Tuning the volume per atom of SnGeSiC (Pmm2) through the pressure

For SnGeSiC (Pmm2), we look for the pressure that brings the volume per atom to 17.045 Å³, allowing a deviation of 0.100 Å³, and we do so by running PBEsol calculations in VASP. We should keep in mind that runs are possible only at 0, 5, 10 and 20 GPa.

Our first run is made at 0 GPa and returns 17.931 Å³.

So far the result is too high. Physics tells us that pressure lowers the volume per atom, and following that hint we move to 5 GPa, where the value comes out at 17.040 Å³.

That falls within the tolerance, so no further runs are needed, and the search is complete after two runs.